Among 9 crystals of the CdI2 type, which one has a lattice parameter a equal to 3.681 Å, to within 0.040 Å? We answer this by calculating the lattice parameter a of candidates in turn, using r2SCAN+D3(BJ) in GPAW 26.7.0.

For every candidate the mean atomic mass is known beforehand, as listed here.

```
candidate  mean atomic mass (u)
SnS2                      60.94
SnO2                      50.24
SnTe2                    124.64
TiTe2                    101.02
BeCl2                     26.64
ZrSe2                     83.06
SnSe2                     92.22
BaCl2                     69.41
MgSe2                     60.75
```

For crystals of the CdI2 type, earlier results indicate that the lattice parameter a is mostly larger where the mean atomic mass is higher. We let this steer the search.

For the first candidate, SnSe2, we obtain a lattice parameter a of 3.823 Å. To bring the value down, we move to ZrSe2, whose mean atomic mass of 83.06 u is lower. Its result is 3.781 Å. Drawing a straight line through the two most recent results, we expect the target near a mean atomic mass of 61.25 u. The closest remaining candidate is SnS2, at 60.94 u, which yields 3.658 Å. This is the crystal that meets the target of 3.681 Å, and we stop after three runs.